## Finding the share of Fe replaced by Co that gives Fe (fcc) a set net spin moment per atom

We calculate the net spin moment per atom of Fe (fcc) with HISS in the unnamed plane-wave code at several values of the share of Fe replaced by Co until it equals 2.26 μB within 0.04 μB. Structures: relaxed with PBEsol before these calculations. Runs can be made at 12.5, 62.5, 75 and 100 % only.

At 62.5 %: 2.38 μB.

Too high, so a probe at 100 % follows and gives 1.76 μB.

A linear estimate puts the target at about 70 %, so 75 % is next and gives 2.24 μB.

The result is close enough to 2.26 μB, so the search is complete after three runs.

The table below gathers these runs in sequence.

```
share replaced (%)  net moment per atom (μB)
62.5                                    2.38
100                                     1.76
75                                      2.24
```